Goal: a Fermi velocity of 13.932 ×10⁵ m/s for ZnCu (CsCl type), within 0.010 ×10⁵ m/s, by adjusting the pressure. All runs use PW91 in PySCF 2.15.1. I took the structures from an earlier relaxation with PBEsol. The workflow only runs at a fixed set of settings, so I can choose among 0, 2.5, 5 and 10 GPa and no other values.

I start at 2.5 GPa, which gives 13.984 ×10⁵ m/s. Since the result is too high and one point does not show the direction, I add a run at 5 GPa. It yields 14.034 ×10⁵ m/s.

Drawing a straight line through the last two points, I expect the target at about -0.1 GPa. The run at 0 GPa, the nearest setting, gives 13.931 ×10⁵ m/s. This result is close enough to the target of 13.932 ×10⁵ m/s, and I end the search after three runs.